At which pressure does the lattice parameter b of Ti2NbVO8 (Cmm2) reach 6.60 Å, within 0.01 Å? MACE-MPA-0 calculations in MACE answer this. Runs are possible at 0, 3, 6 and 12 GPa, and at no other setting.

At 0 GPa, the first calculation yields 6.70 Å. We know that pressure usually shortens the lattice parameters. With the current value too high, this points to 3 GPa, which yields 6.65 Å. A straight line through the last two runs reaches the target at about 6.0 GPa. The nearest available setting, 6 GPa, gives 6.60 Å. This matches the target 6.60 Å within the tolerance, so no further run is needed. The search uses three runs.